Runs with PET-OMAD-S in UPET determine at which biaxial strain in the (001) plane the mean nearest-neighbour distance of SiGe3Sn2N8 (Cm) comes to 1.957 Å, within 0.001 Å. Calculations are available only at 0, +0.5, +1 and +1.5 %.

At +0.5 %, the first run yields 1.953 Å.

As the value is too low and stretching a crystal usually moves its atoms apart, the next run uses +1 %. The result is 1.957 Å.

This satisfies the target within tolerance, and the search ends.